Among 14 crystals of space group R3 that contain oxygen, we look for one with a lattice parameter a of 4.9067 Å within 0.0100 Å, calculating candidates one at a time with r2SCAN+D3(BJ) in the unnamed plane-wave code. Known values of mean atomic mass for the candidates are given below.

```
candidate       mean atomic mass (u)
AlGaIn2O6                       42.2
YAl3O6                          26.6
Sc2GaInO6                       37.0
ScGaIn2O6                       44.0
Mg2TiSnO6                       31.1
GaIn3O6                         51.0
YIn3O6                          52.9
Mg2TiSiO6                       22.1
Na2TaNbO6                       41.6
Al3GaIn4O12                     40.1
Ti2AlCuO6                       28.2
Na2Li2TaNb3O12                  35.6
Li4TaNb2BiO12                   39.8
YGa3O6                          39.4
```

For crystals of space group R3 that contain oxygen, earlier results indicate that the lattice parameter a is mostly larger where the mean atomic mass is higher. This guides the choice.

Li4TaNb2BiO12 comes first and gives 5.1478 Å. This is too high, so a crystal with a lower mean atomic mass follows: Ti2AlCuO6 (28.2 u), which gives 5.0000 Å. A lower mean atomic mass should lower the result, so Mg2TiSiO6 (22.1 u) is calculated next, giving 4.9003 Å. This result is within tolerance of the target, so this is the crystal sought.